### Finding a target volume per atom within crystals of space group P6_3/mcm

Among 16 crystals of space group P6_3/mcm, we look for a volume per atom of 27.04 Å³, allowing a tolerance of 0.60 Å³. The volume per atom is computed with PBE in VASP, one candidate at a time. For all candidates, the mean atomic mass is known in advance, as given in the following table.

| candidate | mean atomic mass (u) |
|---|---|
| Tb5CoBi3 | 164.50 |
| Zr5FeAs3 | 81.86 |
| Hf3V2Ga3 | 105.82 |
| Li2CO3 | 12.31 |
| Cr5CuGe3 | 60.16 |
| Ta3SnSe6 | 113.54 |
| Zr2In3Fe3Sn | 90.35 |
| Zr5CuSb3 | 98.33 |
| Zr5CuPb3 | 126.81 |
| V5CoSb3 | 75.44 |
| V5Sb3P | 72.33 |
| V5Hg3B | 96.37 |
| Pr3MnBi5 | 169.17 |
| Ti3V2Si3 | 41.22 |
| Sc3V2Si3 | 40.13 |
| Tb5NiPb3 | 163.88 |

Earlier results for crystals of space group P6_3/mcm show a tendency for the volume per atom to be larger when the mean atomic mass is higher. This is used to guide the selection.

1. Starting with Pr3MnBi5, we obtain a volume per atom of 29.75 Å³.
2. The value exceeds the target, so we turn to a lower mean atomic mass and calculate Tb5NiPb3 (163.88 u), which yields 27.46 Å³.

This crystal matches the target of 27.04 Å³ within the tolerance and is the one that was looked for.